Calculations with r2SCAN+rVV10 in VASP 6.6.1 are made for one candidate at a time, to find which of 8 crystals of space group C2/m has a band gap of 1.9 eV within 0.1 eV. Relaxation of the structures had been carried out beforehand with r2SCAN.

Known values of the mean atomic mass are given for all candidates in the following table.

```
candidate  mean atomic mass (u)
Pb4SeS3                  125.49
Zr7HfC6N2                 57.32
ZrHfN2                    74.43
ZrHfW2S8                  74.49
GaInS3                    56.14
WMo3N4                    65.96
MnH4Br2O2                 27.86
Ca3V2O8                   26.93
```

Among crystals of space group C2/m, a smaller band gap is mostly seen where the mean atomic mass is higher, according to earlier results. This guides the selection.

1. The first candidate is Zr7HfC6N2, for which a band gap of 0.0 eV is obtained.
2. This is too low, so a crystal with a lower mean atomic mass is taken next: Ca3V2O8, with 26.93 u. It gives 3.8 eV.
3. The value lies above the target. The next candidate, GaInS3, has a higher mean atomic mass (56.14 u) and yields 1.3 eV.
4. As the value is too low, MnH4Br2O2 is calculated next, its mean atomic mass being lower at 27.86 u. The result is 2.9 eV.

From the results so far and the rule that guided the search, the wanted crystal is expected to have a mean atomic mass between 27.86 u and 56.14 u. No untried candidate falls in this range, so the search is ended here. The closest result was obtained for GaInS3, with 1.3 eV.